This page follows a search among 8 sheets that contain selenium for an electron affinity of 4.30 eV, within 0.04 eV. Each candidate gets its own r2SCAN calculation in VASP. All structures come from a prior relaxation with LDA. We start from the band gap of each candidate, which earlier calculations provide. These values appear in the table below.

| candidate | band gap (eV) |
|---|---|
| Ge4SeS3 | 1.3 |
| MnSnP2Se6 | 1.1 |
| Sb2Se3 | 1.0 |
| MnSnP2Se5S | 1.2 |
| Cd2SeS | 0.8 |
| Ge4Se3S | 1.1 |
| MnSnP2Se4S2 | 1.2 |
| Ge2SeS | 1.2 |

For sheets that contain selenium, earlier results link a larger band gap to a smaller electron affinity in most cases, and we pick candidates accordingly.

For Ge2SeS, the first candidate, we get 3.09 eV. The value falls short, and Cd2SeS (band gap 0.8 eV, which is smaller) comes next, giving 4.29 eV. So this crystal is the one we look for, found after two runs.